Finding a wanted maximum zone-centre phonon frequency without LO shift among crystals that contain magnesium

Using the unnamed code with PBEsol, we go through 8 crystals that contain magnesium, one at a time, to find a maximum zone-centre phonon frequency without LO shift of 654 cm⁻¹ within 10 cm⁻¹.

From earlier calculations we already know the bulk modulus of each candidate:

| candidate | structure | bulk modulus (GPa) |
|---|---|---|
| Mg2TiGeSe6 | R3 | 62.69 |
| CaMg2ZnCd2O6 | Cm | 107.65 |
| MgBe3SeS3 | R3m | 77.87 |
| SrCaMg4Sb4 | P2/m | 41.58 |
| MgWSe4 | P2/c | 56.76 |
| MgCu2SiSe2S2 | Fmm2 | 75.04 |
| Mg2GaIn3O8 | R-3m | 146.46 |
| MgHf2ZnO6 | R3 | 161.24 |

For crystals that contain magnesium, earlier results suggest a simple guide: a higher bulk modulus usually comes with a higher maximum zone-centre phonon frequency without LO shift. Our first calculation is for Mg2TiGeSe6, and it gives a maximum zone-centre phonon frequency without LO shift of 267 cm⁻¹. Too low. We move to MgHf2ZnO6, whose bulk modulus is higher at 161.24 GPa, and get 657 cm⁻¹. This crystal is the one we were looking for, and the search stops here.